Finding the biaxial strain in the (0001) plane that gives Mg3BeHg3S7 (R3m) a chosen volume per atom

This section describes how I searched for the biaxial strain in the (0001) plane at which the volume per atom of Mg3BeHg3S7 (R3m) equals 22.4 Å³ within 0.1 Å³, with calculations at the PET-OMAD-S level in UPET. Only 0, +0.5, +1 and +1.5 % can be used as settings.

A first run at +1.5 % results in 22.8 Å³. The value so far is too high. Since stretching a crystal usually gives it more volume, I moved to +1 %, which gave 22.7 Å³.

Since the last step did not go far enough, I moved on to +0.5 % and obtained 22.6 Å³. The change was in the right direction but too small. Going further, to 0 %, gives 22.4 Å³. That is close enough to the target of 22.4 Å³, and no further runs were needed.